The task is to find, among 14 crystals that contain fluorine, one with a shear modulus of 18.21 GPa within 2.00 GPa. Candidates are calculated one by one with PBE+D3(BJ) in VASP 6.6.1.

The volume per atom of each candidate is known from earlier calculations and is listed below.

| candidate | volume per atom (Å³) |
|---|---|
| Cs2NaGaF6 (Fm-3m) | 16.8 |
| LiMgF3 (cubic perovskite) | 11.6 |
| MoAsF (R3m) | 16.0 |
| NaMgF3 (cubic perovskite) | 12.0 |
| AlOF (Pmmn) | 10.1 |
| Cs2GaTlF6 (Fm-3m) | 19.8 |
| CuAuO4F2 (C2) | 13.3 |
| ZrHfCl4F4 (P2) | 22.5 |
| BiAsF10 (P4/m) | 15.0 |
| TaPF8 (Cmmm) | 15.6 |
| MgAgF3 (cubic perovskite) | 12.2 |
| BiF5 (I4/m) | 15.6 |
| CsF (CsCl type) | 24.5 |
| MgF2 (R-3m) | 11.4 |

Among crystals that contain fluorine, a larger volume per atom has mostly gone with a lower shear modulus in earlier results, and the search uses this as a guide. First comes NaMgF3. Its shear modulus is 45.44 GPa. The value is too high. With a larger volume per atom of 19.8 Å³, Cs2GaTlF6 is next and gives 13.57 GPa. The value is too low. With a smaller volume per atom of 16.8 Å³, Cs2NaGaF6 is next and gives 19.44 GPa. This crystal meets the target of 18.21 GPa within the tolerance and is the one that was looked for.